# Screening films with (100) faces that contain oxygen for a given work function

Which of 12 films with (100) faces that contain oxygen has a work function of 5.334 eV, within 0.080 eV? Candidates are calculated one at a time with PBE in Quantum ESPRESSO. The table below lists the mean nearest-neighbour distance of each candidate, taken from earlier calculations.

| candidate | crystal structure | film | mean nearest-neighbour distance (Å) |
|---|---|---|---|
| Li2NiAuO4(100) | I-4m2 | 4.3 Å | 1.94 |
| Sr2CuBr2O2(100) | I4/mmm | 10.0 Å | 2.39 |
| TiNbO4(100) | – | 10 Å, O at the surface | 1.93 |
| Co3NiPd2O6(100) | C2/m | 7.1 Å | 1.89 |
| La2BiO2(100) | I4/mmm | 4.1 Å | 2.52 |
| NbMnO4(100) | I-4m2 | 5.9 Å | 1.87 |
| Ti3Nb3S2O10(100) | – | 10 Å, S at the surface | 2.02 |
| VWO4(100) | Cmmm | 6.6 Å | 1.87 |
| TiRuO4(100) | Cmmm | 6.5 Å | 1.89 |
| Sr2RuMoO6(100) | I4/m | 5.6 Å | 1.97 |
| LaSbSe2O(100) | P4/nmm | 6.1 Å | 2.52 |
| Ti2O3(100) | Pnma | 7.9 Å | 1.99 |

Earlier results for films with (100) faces that contain oxygen show that those with a larger mean nearest-neighbour distance mostly have a smaller work function. This was used to guide the choice. La2BiO2(100) is calculated first. Its work function is 3.525 eV. The result is too low, so a crystal with a smaller mean nearest-neighbour distance is chosen next: Li2NiAuO4(100), with 1.94 Å. It gives 5.336 eV. This crystal is therefore the one that was looked for.